**The minimum direct gap of crystals of two elements: a search for a wanted value**

Here we search 11 crystals of two elements for a minimum direct gap of 4.5 eV, allowing 0.1 eV. The calculations use PBEsol in ABINIT 10.8.3 and treat one candidate at a time. All structures had first been relaxed with PBE, and the calculations were then done on those structures.

For every candidate the mean atomic mass is known in advance, as listed below.

\begin{tabular}{lrr}
\hline
candidate & structure & mean atomic mass (u) \\
\hline
ZnS & wurtzite & 49 \\
LaCl3 & P6\_3/m & 61 \\
ZnS & P6\_3mc & 49 \\
Al2O3 & C2/m & 20 \\
SiO2 & I4\_1/amd & 20 \\
MgO & Pm-3n & 20 \\
SiGe2 & P3m1 & 58 \\
Si3N4 & P6\_3/m & 20 \\
ZrO2 & P4\_2/nmc & 41 \\
BaO2 & I4/mmm & 56 \\
GaP & zinc blende & 50 \\
\hline
\end{tabular}

Among crystals of two elements, a higher mean atomic mass has mostly gone together with a smaller minimum direct gap in earlier results. This helps us decide which candidate to try next.

For LaCl3, the first crystal we calculate, the minimum direct gap is 3.9 eV. The result is below the target. We therefore choose a candidate with a lower mean atomic mass, namely BaO2 at 56 u, and obtain 2.1 eV. With BaO2, the value moved away from the target rather than towards it. The mean atomic mass alone does not settle the question, so the search continues. We are below the target, and a crystal with a lower mean atomic mass comes next: ZrO2, at 41 u. Its result is 4.1 eV. This is too low, so we turn to a crystal with a lower mean atomic mass: Al2O3, whose mean atomic mass is 20 u. It gives 4.6 eV. The result lies within the tolerance, which makes this the crystal sought. No further candidates need to be checked.